The task: find the share of Ba replaced by Ca that gives BaTiO3 (cubic perovskite) a lattice parameter a of 3.890 Å, within 0.008 Å. We use rigid-ion Morse in LAMMPS. Only the settings 0, 25, 50, 75 and 100 % are available for a run, and the search stays within them.

At 0 %, the first calculation yields 4.003 Å. The search starts at the end of the available range, but the value there is too high. As a result, every remaining candidate lies on one side, and 25 % comes next. It yields 3.966 Å. Drawing a straight line through the last two results, we expect the target at about 76 %. The closest setting we can use is 75 %, which yields 3.888 Å. This lies within the tolerance, so the search stops after three runs.